For YScInN3 (C2/m), the lattice parameter c depends on the pressure. Using r2SCAN in VASP, we search for the pressure that gives 6.6377 Å, within 0.0080 Å. Consider only 0, 4, 8, 12 and 16 GPa, since runs at any other setting are not possible here.

Start with 0 GPa. The result is 6.6800 Å. With the value too high, the next setting is chosen on the side indicated by the fact that pressure usually shortens the lattice parameters. This is 4 GPa, and the result is 6.6356 Å. The result is within the tolerance of the target value, so no further run is needed. The search took two runs.